Candidates for a target effective hole mass among crystals that contain antimony

Objective: identify which of 11 crystals that contain antimony has an effective hole mass of 0.164 mₑ, within 0.007 mₑ. The effective hole mass is calculated with LDA in SIESTA, one candidate at a time.

Band gap for each candidate, from earlier calculations:

| candidate | structure | band gap (eV) |
|---|---|---|
| AlGa5Sb4As2 | C222 | 0.30 |
| Al2Ga2InSb5 | Cm | 0.49 |
| Bi3SbTe3S3 | R3m | 0.45 |
| AlB2Sb2As | P3m1 | 0.76 |
| Al2Ga2SbP3 | Pm | 0.56 |
| Na2LiSb | P6_3mc | 0.86 |
| ZrCoSb | half-Heusler | 1.11 |
| AlGa4Sb2P3 | Cm | 0.53 |
| Ga2BSbAs2 | P3m1 | 0.86 |
| LiZnSb | P6_3mc | 0.39 |
| Al5GaSb4As2 | C2 | 0.91 |

Guide for crystals that contain antimony: a larger band gap mostly means a larger effective hole mass, according to earlier results.

1. Candidate 1: Ga2BSbAs2. Result: 0.137 mₑ.
2. The result is below the target, so the next candidate has a larger band gap: Al5GaSb4As2, at 0.91 eV. It gives 0.169 mₑ.

Result accepted: Al5GaSb4As2, with 0.169 mₑ. This meets the target of 0.164 mₑ after two runs.